We look for the biaxial strain in the (001) plane that brings the density of Hf3W3C5 (Cm) to 13.93 g/cm³, allowing a deviation of 0.01 g/cm³. Each run uses r2SCAN in VASP. Keep in mind that the crystal can be computed at 0, +0.5, +1 and +1.5 % only.

A first run is made at 0 %, and it gives 14.21 g/cm³.

The value so far is too high. Since stretching a crystal usually lowers its density, the next setting to try is +0.5 %, which gives 14.12 g/cm³.

The linear estimate from the last two runs is about +1.56 %. The closest setting we can use is +1.5 %, and there the result is 13.93 g/cm³.

No more runs are needed, since this result is within the tolerance of the target.